I search for the pressure that brings the density of NaN3 (R-3m) to 1.945 g/cm³ ± 0.020 g/cm³, calculating with PBEsol in VASP. Runs are available at 0, 1.5, 3 and 6 GPa and at no other settings.

At 0 GPa, the result is 1.853 g/cm³. Result so far: too low. It is known that pressure raises the density, which points to 1.5 GPa. That run gives 1.959 g/cm³.

That is within the tolerance, so the search ends here. By interpolation, the setting for exactly 1.945 g/cm³ is about 1.30 GPa.